We look for a density of 7.3 g/cm³, within 0.1 g/cm³, among 9 crystals of space group Pm that contain oxygen. Each candidate gets its own PBE calculation in VASP.

Each candidate's mean atomic mass is already available. The table shows it:

| candidate | mean atomic mass (u) |
|---|---|
| Cd3SO2 | 66.9 |
| AlTl2O4 | 71.4 |
| BaTiO3 | 46.6 |
| Zn3SnO | 66.2 |
| Mg3SnO4 | 32.0 |
| MgSiH2O4 | 14.8 |
| La3YO6 | 60.2 |
| MgZn2O3 | 33.8 |
| SrHg3O4 | 94.2 |

We rely on a trend seen in crystals of space group Pm that contain oxygen. There, the density is mostly higher when the mean atomic mass is higher. The trend applies only to crystals of space group Pm that contain oxygen.

Mg3SnO4 is calculated first and gives 4.6 g/cm³. Since the result is too low, the next choice is AlTl2O4, with a higher mean atomic mass of 71.4 u. The calculation gives 7.1 g/cm³. The result is below the target, so we pick a crystal with a higher mean atomic mass. This is SrHg3O4, with 94.2 u. It yields 10.0 g/cm³. The range from 71.4 u to 94.2 u is where the wanted mean atomic mass should lie. That range follows from the results so far and the rule that guided the search. It contains no untried candidate. The closest result was 7.1 g/cm³, for AlTl2O4. The search ends here without a match.